The question was at which strain along [100] under uniaxial stress the minimum optical phonon frequency of AgAu (P4/mmm) would come to 95 cm⁻¹, with a tolerance of 1 cm⁻¹. Calculations with PBE in VASP 6.6.1 were used to answer it. Only the settings -3, -1.5, 0, +1.5 and +3 % were accessible to the calculations.

We started at 0 %, which gave 90 cm⁻¹. The value was below the target. Since a single run gave no direction, we tried -1.5 % next, which gave 86 cm⁻¹. The last two runs, joined by a straight line, pointed to about +1.9 %. The next run was therefore made at +1.5 %, the nearest available setting, and gave 91 cm⁻¹. A straight line through the last two runs reached the target at about +3.9 %. The nearest available setting was +3 %, which gave 95 cm⁻¹. That result was close enough to 95 cm⁻¹, so the search stopped after four runs.

The table below lists all runs described above, in the order in which they were made.

| strain (%) | min. optical phonon at Γ (cm⁻¹) |
|---|---|
| 0 | 90 |
| -1.5 | 86 |
| 1.5 | 91 |
| 3 | 95 |